Our goal is to find, among 14 crystals of space group Cm, a crystal with a band gap of 0.344 eV, to within 0.040 eV. The band gap is calculated with r2SCAN in VASP 6.6.1, one candidate at a time. Before any of this, the structures had already been relaxed with r2SCAN+rVV10.

The table below gives the mean atomic mass of each candidate, which we know in advance.

| candidate | mean atomic mass (u) |
|---|---|
| W2Te3S | 130.42 |
| Mo4Te7Se | 113.00 |
| Au3AsSeS2 | 115.56 |
| W3Te5Se | 140.94 |
| AlBPN | 20.69 |
| Al2B4SbN5 | 24.08 |
| W3Te5O | 133.95 |
| Cd3GeO4 | 59.23 |
| MoTeSe | 100.84 |
| AlBSbN | 43.39 |
| Ga3AsSeS2 | 61.03 |
| Mo2Te3S | 101.13 |
| AlBAsN | 31.68 |
| GeSn3O4 | 61.59 |

We can use a trend from earlier results: among crystals of space group Cm, the mean atomic mass and the band gap mostly rise together. So when the band gap should be larger, we pick a candidate whose mean atomic mass is higher. The first candidate is W3Te5O, which gives 0.935 eV. Too high. MoTeSe, whose mean atomic mass is 100.84 u, is lower in mean atomic mass and gives 0.812 eV. The result exceeds the target. The next choice, GeSn3O4, has a lower mean atomic mass of 61.59 u and gives 1.667 eV. GeSn3O4 doesn't follow the rule of thumb, since its result lies further from the target. So there is more to it than the mean atomic mass. Since the value is too high, AlBPN is tried next for its lower mean atomic mass of 20.69 u. It gives 0.000 eV. If we draw a straight line through the last two points, the target sits near a mean atomic mass of 29.13 u. The nearest remaining candidate is AlBAsN, at 31.68 u, which gives 0.000 eV. With the value below the target, Ga3AsSeS2 is tried next for its higher mean atomic mass of 61.03 u. The result is 0.343 eV. That settles it: this is the crystal we were looking for, found after six runs.